To identify which of 11 films with (11-20) faces has an electron affinity of 3.30 eV within 0.07 eV, we calculate the candidates one at a time with PBE in SIESTA. All crystal structures are relaxed beforehand with PBEsol.

For each candidate, the band gap is known from earlier calculations and appears in the table below.

```
candidate           crystal structure             film  band gap (eV)
SiGe2Sn(11-20)                    R3m  8.2 Å, H-capped          1.155
Ga4InAs2P3(11-20)                 R3m            4.0 Å          1.779
GaIn4Sb3As2(11-20)                R3m            6.7 Å          0.277
GaInSbAs(11-20)                  P3m1            8.6 Å          1.206
Mg2Zn2CdS5(11-20)                 R3m            5.9 Å          2.865
SiGeSn(11-20)                    P3m1  6.2 Å, H-capped          1.453
ZnS(11-20)                     P6_3mc            5.7 Å          3.065
Ga2SbAs(11-20)                    R3m            8.3 Å          0.874
SrMoSnO6(11-20)                  P312            5.3 Å          1.569
AlCuTe2(11-20)                   P3m1            6.4 Å          0.227
LaYO3(11-20)                    P-3m1            5.7 Å          2.767
```

Among films with (11-20) faces, a larger band gap mostly goes with a smaller electron affinity in earlier results. We use this trend to choose the next candidate.

The first candidate, Mg2Zn2CdS5(11-20), gives 3.14 eV. To bring the value up, we select LaYO3(11-20), whose band gap of 2.767 eV is smaller, and obtain 0.80 eV. Here LaYO3(11-20) breaks the expected trend, ending further from the target, and band gap therefore cannot decide alone. The search continues. Being below the target, this points to a crystal with a smaller band gap, and Ga2SbAs(11-20), at 0.874 eV, yields 3.73 eV. A linear estimate from the last two points suggests a band gap near 1.152 eV. The closest remaining candidate is SiGe2Sn(11-20), at 1.155 eV, giving 3.30 eV. This crystal therefore matches the target of 3.30 eV, and the search stops after four runs.